## Finding the biaxial strain in the (001) plane at which MgZnCd2Se4 (I-4) reaches a target density

Exercise: at which biaxial strain in the (001) plane does the density of MgZnCd2Se4 (I-4) reach 4.71 g/cm³, within 0.01 g/cm³? Calculations with PBE in VASP 6.6.1 answer this. We may compute the crystal at -2.4, -1.2, 0, +1.2 and +2.4 % and at no other setting.

Start at 0 %: the result is 4.78 g/cm³. The value is too high. We know that stretching a crystal usually lowers its density, so +1.2 % is the setting to try, and it yields 4.74 g/cm³.

A straight line through the last two runs reaches the target at about +2.1 %. The nearest available setting is +2.4 %, which gives 4.71 g/cm³. This matches 4.71 g/cm³ within the tolerance, which ends the search.